# Finding the biaxial strain in the (0001) plane at which RuMo (WC type) reaches a target density

We look for the biaxial strain in the (0001) plane that brings the density of RuMo (WC type) to 11.458 g/cm³ (tolerance 0.030 g/cm³), using r2SCAN+SOC in the unnamed plane-wave code. Runs are possible only at -1.2, 0, +1.2 and +2.4 %.

At +1.2 %, the first result is 11.074 g/cm³.

With the value too low, the search turns to -1.2 %, because stretching a crystal usually lowers its density. The run gives 11.455 g/cm³.

That is within the tolerance. The search ends after two runs.